### Finding the isotropic strain at which NbP (I4_1md) reaches a given pressure

Consider NbP (I4_1md). Calculations with PBE in the unnamed plane-wave code are used to find the isotropic strain at which its pressure equals −3.6 GPa, to within 0.1 GPa. In this exercise the calculations can be carried out only at the settings -2.67, -1.96, +0.63, +0.67, +1.83 and +3.1 %, so the answer must be chosen from among these values.

The first run, at −1.96 %, gives 12.8 GPa.

So far the value is too high. Since compressing the lattice raises the pressure, the next setting should lie on the side that corrects this, and we therefore try +0.67 %, which gives −3.6 GPa.

The result is within the tolerance of the target, so we stop here, having made two runs.